Among 11 crystals of three elements, a crystal with a band gap of 3.45 eV, within 0.10 eV, was sought. The band gap was calculated for one candidate at a time with PBE0 in VASP. Atomic positions and cell parameters were taken from earlier relaxations with PBE. The following table lists the known mean atomic mass of each candidate.

```
candidate,mean atomic mass (u)
SiCO4 (Cmmm),17
Hf2SN2 (P6_3/mmc),83
Cd2TeSe (P3m1),108
BaTiO3 (Amm2),47
Zn5CdS6 (P31m),53
Ga3InN4 (P-43m),48
Mg2Hf3O8 (P6_3mc),55
K5Sr2Sb3 (I4/mmm),74
MnCdSe2 (R3m),81
AlInO3 (P6_3/mmc),38
PbTiO3 (cubic perovskite),61
```

The choice of candidates relied on earlier results for crystals of three elements, in which the band gap is mostly smaller where the mean atomic mass is higher.

The calculation for Mg2Hf3O8, taken first, yields 6.82 eV.

Too high. Moving to a higher mean atomic mass, the next candidate is Cd2TeSe (108 u), which yields 1.65 eV.

A straight line through the last two points reaches the target at a mean atomic mass of about 90 u. Among the candidates not yet calculated, Hf2SN2 (83 u) is closest and yields 2.51 eV.

Too low. Moving to a lower mean atomic mass, the next candidate is PbTiO3 (61 u), which yields 3.47 eV.

This crystal meets the criterion, and the search stops here.